**Target mean nearest-neighbour distance of ReMoSeS3 (P3m1): scan over biaxial strain in the (0001) plane**

The question was at which biaxial strain in the (0001) plane the mean nearest-neighbour distance of ReMoSeS3 (P3m1) would come to 2.427 Å, with a tolerance of 0.001 Å. Calculations with PBE+D3(BJ) in VASP were used to answer it. The available settings were -3, -1.5, 0, +1.5 and +3 %, and no runs were made at other values.

Starting at 0 %, the calculation returned 2.418 Å.

Because stretching a crystal usually moves its atoms apart, a value that was too low pointed towards +1.5 %. The run at +1.5 % gave 2.422 Å.

The last two runs, joined by a straight line, pointed to about +3.4 %. The next run was therefore made at +3 %, the nearest available setting, and gave 2.427 Å.

This was close enough to the target, and we stopped the search at that point.